SiGe4SnN8 (R3m): setting the density by biaxial strain in the (0001) plane

At what biaxial strain in the (0001) plane does the density of SiGe4SnN8 (R3m) reach 6.40 g/cm³, within 0.01 g/cm³? Calculations with PET-OMat-S+D3(BJ) in UPET 0.3.1 answer this. We may pick from -1, -0.5, 0, +0.5 and +1 %. No other setting can be run.

First try: 0 %. This gives 6.35 g/cm³.

Our value is too low. Because stretching a crystal usually lowers its density, the search moves toward -0.5 %. That run gives 6.40 g/cm³. That is close enough to 6.40 g/cm³. The search stops after two runs.